**Which biaxial strain in its plane gives MoTe2 (single layer) the wanted work function**

The task is to find the biaxial strain in its plane that gives MoTe2 (single layer) a work function of 4.499 eV within 0.009 eV. Each run is a PBEsol calculation in VASP. We can run the calculations at 0, +0.8, +1.6 and +3.2 % and at no other setting.

I started at +3.2 %, which gives 4.683 eV. The first result, taken at the outermost setting, exceeded the target. The search can only move one way from there, so +1.6 % followed, giving 4.594 eV. Drawing a straight line through the last two results gives roughly -0.11 %. The next run is at 0 %, the nearest available setting, and gives 4.500 eV. That result is within the tolerance of the target, which ends the search.

For reference, this is the full list of runs, in the sequence they were carried out:

| strain (%) | work function (eV) |
|---|---|
| 3.2 | 4.683 |
| 1.6 | 4.594 |
| 0 | 4.500 |